Control of ionisation energy in MoSe2 (P6_3/mmc) by number of layers

Using PBE+D3(BJ) in VASP, runs at several settings of the number of layers are made until the ionisation energy of MoSe2 (P6_3/mmc) lies within 0.02 eV of 4.96 eV. Calculations are available only at 1, 2, 3 and 5 layers.

At 1 layer, the first run yields 5.28 eV.

The value from the first run, at the end of the range, is too high. The search therefore continues on the one remaining side with 2 layers, which yields 5.04 eV.

This step was in the right direction but too short. Continuing to 5 layers gives 4.92 eV.

With the target bracketed by the runs at 2 layers and 5 layers, the next setting is 3 layers, which gives 4.96 eV.

With this result inside the tolerance, the search is complete after four runs.

Each run described above appears in the table below, in the order in which it was made.

| layers | ionisation energy (eV) |
|---|---|
| 1 | 5.28 |
| 2 | 5.04 |
| 5 | 4.92 |
| 3 | 4.96 |